This entry determines, by r2SCAN calculations in VASP 6.6.1, the biaxial strain in the (110) plane at which Sr3HfTiO7 (I4mm) attains a minimum direct gap of 2.583 eV within 0.003 eV. Calculations can be done at 0, +0.75, +1.5 and +2.25 % and at no other settings.

At +1.5 % the result is 2.544 eV.

This lies too low, but from one point I cannot tell which way the setting should move. A second run at +0.75 % gives 2.574 eV.

The last step went the right way but not far enough, so I go on to 0 %. It gives 2.582 eV.

This is within the tolerance, so I stop here.

For reference, here are all the runs described so far, in the order they were made.

| strain (%) | minimum direct gap (eV) |
|---|---|
| 1.5 | 2.544 |
| 0.75 | 2.574 |
| 0 | 2.582 |